The goal is a density of states near the Fermi level of 0.374 states/eV per atom, within 0.020 states/eV per atom, among 10 crystals that contain boron. Each candidate is calculated in turn, using SCAN in GPAW. The table below lists the mean atomic mass of each candidate, which is already known.

| candidate | structure | mean atomic mass (u) |
|---|---|---|
| VB2 | P6/mmm | 24 |
| ZrB2 | P6/mmm | 38 |
| YAg3B | Pm-3m | 85 |
| B4AsN3 | P3m1 | 20 |
| TaB2 | P6/mmm | 68 |
| YB6 | Pm-3m | 22 |
| HfB2 | P6/mmm | 67 |
| YPt3B | Pm-3m | 137 |
| Zn3Ge3B2C2 | P-6m2 | 46 |
| YRh3B | Pm-3m | 82 |

Among crystals that contain boron, a higher mean atomic mass has mostly gone with a higher density of states near the Fermi level in earlier results, and the search uses this as a guide.

For YPt3B, the first candidate, the result is 0.533 states/eV per atom. With the result too high, we turn to YAg3B, which has a lower mean atomic mass (85 u). Result: 0.357 states/eV per atom. This crystal is the one sought, so the search ends after two runs.